The target is a maximum instantaneous d-shell moment of 4.271 μB, with a tolerance of 0.100 μB. There are 8 crystals that contain sulfur to choose from. We calculate them one at a time, with PBEsol+DMFT in w2dynamics. Before these calculations, the structures were relaxed. The method used for that step was PBEsol. DMFT describes the paramagnet at 600 K.

We already know the maximum lasting d-shell moment for every candidate from earlier calculations. Here they are.

```
candidate          max. lasting moment of a d shell (μB)
MnIn2AgS4 (I-42m)                                  4.087
BaTiS3 (P4mm)                                      0.000
Nb2S5 (C2/m)                                       0.073
CsNbS3 (Amm2)                                      0.055
Ti3VS6 (R-3)                                       2.088
NbS (NiAs type)                                    0.145
Fe4SeS5 (C2)                                       0.247
Mn4Se3S (P-43m)                                    4.419
```

We can use earlier results for crystals that contain sulfur. In these, a larger maximum lasting d-shell moment usually comes with a larger maximum instantaneous d-shell moment. So the maximum lasting d-shell moment helps us choose.

We start with Ti3VS6. The calculation gives 2.498 μB. The target is higher than this. We move to a crystal with a larger maximum lasting d-shell moment. That is Mn4Se3S, at 4.419 μB. The result is 4.470 μB. A straight line through the last two results puts the target at a maximum lasting d-shell moment of about 4.184 μB. Of the remaining candidates, MnIn2AgS4 comes nearest (4.087 μB), and it gives 4.158 μB. This search ends without finding the wanted crystal. The results so far narrow the maximum lasting d-shell moment down to a range. The search rule narrows it in the same way. That range runs from 4.087 μB to 4.419 μB. No untried candidate has a maximum lasting d-shell moment inside it. The closest we came was MnIn2AgS4, at 4.158 μB.